Target: a density of 4.29 g/cm³ for MgS (rock salt), within 0.07 g/cm³, to be reached by adjusting the share of S replaced by Se. Runs use PET-OMAD-S+D3(BJ) in UPET 0.3.1. Possible settings: 0, 62.5, 75 and 100 % only.

Run one is at 75 % and gives 4.06 g/cm³. The result lies below the target, so a second run at 0 % is needed to find the direction. It gives 2.80 g/cm³. The last two runs give a linear estimate of about 89 %. Nearest available: 100 %, with 4.42 g/cm³. No available setting gives 4.29 g/cm³ within the tolerance. Between the neighbours 75 % and 100 % it would be reached at about 91 %, judging by a straight line through their results. Closest run: 100 %, 4.42 g/cm³.